# Picking from crystals that contain gallium the crystal closest to a target band gap

Which of these 10 crystals that contain gallium has a band gap of 0.69 eV, within 0.10 eV? We find out by calculating one candidate after another with r2SCAN+rVV10 in VASP. Structure relaxation was done separately, with PBEsol. The mean atomic mass is known for all candidates. Here it is:

| candidate | mean atomic mass (u) |
|---|---|
| Ga3AlN4 (Cm) | 36.5 |
| GaInAs2 (P-4m2) | 83.6 |
| AlGa2N3 (P6_3mc) | 34.7 |
| YAlGaN3 (Cc) | 37.9 |
| Al2GaIn2N5 (Cm) | 42.3 |
| ScGaAs2 (R-3m) | 66.1 |
| GaInSe2 (I222) | 85.6 |
| AlGa4B3As4N4 (P3m1) | 43.4 |
| Al2Ga3Sb3As2 (Cm) | 77.8 |
| GaAlSb2 (R3m) | 85.1 |

The choice is guided by earlier results for crystals that contain gallium, in which a higher mean atomic mass mostly meant a smaller band gap.

We start with GaInSe2, which gives 0.00 eV. Too low, so we go to a lower mean atomic mass: Al2Ga3Sb3As2 (77.8 u), which gives 0.74 eV. This is the crystal that was sought, with a value matching 0.69 eV.